# Screening crystals of three elements for a desired effective electron mass

Calculations with mBJ in VASP are made for one candidate after another, to find which of 10 crystals of three elements has an effective electron mass of 0.647 mₑ within 0.050 mₑ. The crystal structures had been relaxed beforehand with a different method, PBE.

The minimum direct gap of every candidate is known from previous calculations and is tabulated as follows.

```
candidate	structure	minimum direct gap (eV)
LuScO3	C2/m	5.209
Al6P5N	C222	2.032
TaNbSe5	Cm	0.880
YAlO3	I4/mcm	4.968
TiGeO3	Amm2	2.543
Si3Ge3N8	P-6	4.148
Ta2Pb2O7	Fd-3m	1.973
HfSi2O6	C222	7.779
Mg2HgO3	Immm	2.431
Si3SnO8	P-4	6.051
```

Earlier results for crystals of three elements show that those with a larger minimum direct gap mostly have a larger effective electron mass. This guides the choice of candidates.

First, LuScO3 is calculated, giving 1.706 mₑ.

The result exceeds the target, so the search turns to a smaller minimum direct gap. With Si3Ge3N8, whose minimum direct gap is 4.148 eV, the value is 0.384 mₑ.

A linear estimate places the target at a minimum direct gap of about 4.359 eV. Among the remaining candidates, YAlO3 is nearest with 4.968 eV, and its result is 0.744 mₑ.

The search ends here without a match. On the results so far and the rule guiding the search, the sought crystal should have a minimum direct gap between 4.148 eV and 4.968 eV, but none of the untried candidates falls in that range. The nearest result was that of YAlO3, at 0.744 mₑ.